This search concerns AlAgTe2 (I-42d). We want the biaxial strain in the (100) plane at which its in-plane stress is 1.324 GPa, within 0.100 GPa. All runs use PET-MAD-S 1.6+D3(BJ) in UPET. The available settings are -3, -1.5, +1.5 and +3 %. No other values can be used.

At -1.5 %, the first run gives -0.730 GPa. The value so far is too low. Since more stretching needs more tensile stress, we move to +1.5 %. It gives 0.658 GPa. A linear estimate from the last two runs gives about +2.9 %. The nearest setting available is +3 %. There we get 1.283 GPa. This is close enough to 1.324 GPa. We stop after three runs.